Which of these 9 sheets that contain tin has an electron affinity of 4.440 eV, within 0.080 eV? We calculate the electron affinity with PBEsol in Quantum ESPRESSO, one candidate at a time. Keep in mind that the structures were not relaxed with the same method: the relaxation was done with PBE. From earlier calculations we already know the band gap of every candidate. These values are collected in the following table.

```
candidate  band gap (eV)
HfSnS4             0.283
PtSnS4             1.192
HgSnCl4            1.801
GeSn2S6            1.203
TiSnS4             0.000
SnPbCl4            2.402
SnPbBr4            2.150
SnPbI4             2.041
ZrSnS4             0.233
```

Earlier results for sheets that contain tin show that those with a larger band gap mostly have a smaller electron affinity. We use this to guide the choice.

1. For PtSnS4, our first candidate, the calculation gives 4.941 eV.
2. Since we are above the target, we move to a larger band gap. The candidate is HgSnCl4 (1.801 eV), and it gives 5.084 eV.
3. Here the rule of thumb fails: HgSnCl4 takes us further from the target. The band gap alone does not decide the result, but we continue. To bring the result down, we pick a crystal with a larger band gap, namely SnPbCl4 at 2.402 eV. The calculation gives 4.446 eV.

That is within the tolerance, so this crystal is the one we wanted.